## Finding the strain along [001] under uniaxial stress that gives LiCu2P2 (I4/mmm) a chosen volume per atom

At which strain along [001] under uniaxial stress does the volume per atom of LiCu2P2 (I4/mmm) reach 14.50 Å³, within 0.01 Å³? Calculations with PBE in Quantum ESPRESSO 7.5 answer this. The choice is limited to -1.2, 0, +1.2 and +2.4 %, since these are the only settings at which runs can be made.

At 0 %, the first run yields 14.46 Å³. It is known that stretching a crystal usually gives it more volume. As the value obtained so far is too low, the search moves to +1.2 %, and the result there is 14.50 Å³. This meets the target of 14.50 Å³ within the tolerance, and no further runs are needed.